### Volume per atom of ZnSe (zinc blende) as a function of biaxial strain in the (001) plane

The workflow varies the biaxial strain in the (001) plane for ZnSe (zinc blende). It stops when the calculated volume per atom is within 0.02 Å³ of 22.80 Å³. All runs use PBEsol in VASP 6.6.1. Calculations are restricted to the settings 0, +0.8, +1.6 and +2.4 %.

The search starts at 0 %. The result is 22.40 Å³. The value so far is too low. Since stretching a crystal usually gives it more volume, the next setting is taken from the side this points to. That setting is +0.8 %. It gives 22.54 Å³. The linear estimate through the two latest points is +2.29 %. Rounded to an available setting, this is +2.4 %. The calculation there gives 22.80 Å³. This value lies within the tolerance. The search is complete after three runs.